TaNbAsP (Imm2) and its density: a scan of strain along [100] under uniaxial stress

To find the strain along [100] under uniaxial stress giving TaNbAsP (Imm2) a density of 9.335 g/cm³ (tolerance 0.006 g/cm³), a series of PET-OMat-S calculations was carried out in UPET. Calculations are available only at -1, 0, +1 and +2 %.

At 0 %, the first calculation gives 9.347 g/cm³. At this stage the result is too high. It is known that stretching a crystal usually lowers its density, so the search moved to +2 %, which gave 9.283 g/cm³.

Since the target falls between the values at 0 % and +2 %, +1 % is tried next. It gives 9.316 g/cm³. No setting meets the tolerance. The target of 9.335 g/cm³ lies between the results for the neighbouring settings 0 % and +1 %, but neither is close enough. The nearer is 0 %, with 9.347 g/cm³, and a straight line between the two results reaches the target at about +0.4 %.